Aim of this experiment: find the share of Si replaced by Ge that brings the lattice parameter c of Al8Si3C3 (Cm) to 7.52 Å (tolerance 0.01 Å). Method: PBE, as implemented in VASP 6.6.1. The runs can only be carried out at the following settings: 0, 33.3, 66.7 and 100 %.

The first run, at 100 %, gives 7.59 Å. Because the opening run was made at an extreme setting and already gave a value that is too high, the search can only move in one direction. We continue with 33.3 %, which yields 7.55 Å. The last change helped but did not go far enough. Going on to 0 % gives 7.52 Å. The result is within the tolerance, which completes the search. In total we made three runs.